## Matching the mean nearest-neighbour distance of BaSrZr2O6 (P4/mmm) to a target through the biaxial strain in the (001) plane

We searched for the biaxial strain in the (001) plane that brings the mean nearest-neighbour distance of BaSrZr2O6 (P4/mmm) to 2.2562 Å within 0.0020 Å, using PET-OMAD-S in UPET. The possible settings are -2, -1, 0, +1 and +2 %, and no others.

Starting at 0 %, we obtain 2.2405 Å. Because stretching a crystal usually moves its atoms apart, a result that is too low points to +2 %. That run gives 2.2574 Å. That is within tolerance, so no further run is needed. The search took two runs.